For Sc4AlN5 (Immm), we search for the biaxial strain in the (010) plane that brings the minimum direct gap to 1.04 eV, allowing a deviation of 0.01 eV. All runs use r2SCAN in VASP. A relaxation with PBEsol preceded these calculations and provided the crystal structures. Only the following settings are available for runs: 0, +0.8, +1.6 and +2.4 %.

The run at 0 % comes first and gives 1.17 eV.

The result at the extreme setting exceeds the target, which leaves settings on a single side. Of these, +1.6 % is the next to run, and it returns 1.08 eV.

A straight line through the last two runs reaches the target at about +2.31 %. The nearest available setting is +2.4 %, which gives 1.04 eV.

Since this is within the tolerance, the search is finished after three runs.